At which biaxial strain in the (110) plane does the mean nearest-neighbour distance of BAs (zinc blende) reach 2.0273 Å, within 0.0020 Å? We answer this with calculations using LDA in CP2K. The runs are limited to -1.2, 0, +1.2 and +2.4 %.

At 0 %, the first run gives 2.0483 Å. The last result was too high. The next step follows from the fact that stretching a crystal usually moves its atoms apart. We therefore try -1.2 %. The run gives 2.0280 Å. The run at -1.2 % gives 2.0280 Å. That is close enough to 2.0273 Å. We needed two runs in total.